Which of 11 crystals of three elements has a longitudinal speed of sound of 5.91 km/s, within 0.30 km/s? We calculate the longitudinal speed of sound with PBEsol in the unnamed plane-wave code, one candidate at a time. The following table shows the mean atomic mass, known in advance for every candidate.

| candidate | mean atomic mass (u) |
|---|---|
| Hf2Nb2C3 (I4/mmm) | 82.7 |
| Zn3HgSe4 (Cm) | 89.1 |
| Si7GeC8 (Pm) | 22.8 |
| NbMoN2 (P6_3/mmc) | 54.2 |
| BaAgBi (P6_3/mmc) | 151.4 |
| Al2GaN3 (Cmc2_1) | 27.6 |
| TiTaCu2 (Pmmm) | 89.0 |
| YPtBi (half-Heusler) | 164.3 |
| Si7GeC8 (P3m1) | 22.8 |
| Ti2AlCu (P3m1) | 46.6 |
| WMoGe (R3m) | 117.5 |

To choose among the candidates, the search uses what earlier results show for crystals of three elements, namely that a higher mean atomic mass mostly comes with a lower longitudinal speed of sound. We begin with YPtBi and obtain 3.79 km/s. The value falls short, so the search moves to a lower mean atomic mass. WMoGe, at 117.5 u, returns 4.62 km/s. A linear estimate gives a mean atomic mass of about 44.8 u. Ti2AlCu comes nearest among the remaining candidates, with 46.6 u, and its result is 6.08 km/s. The crystal thus fulfils the condition, and the search ends after three runs.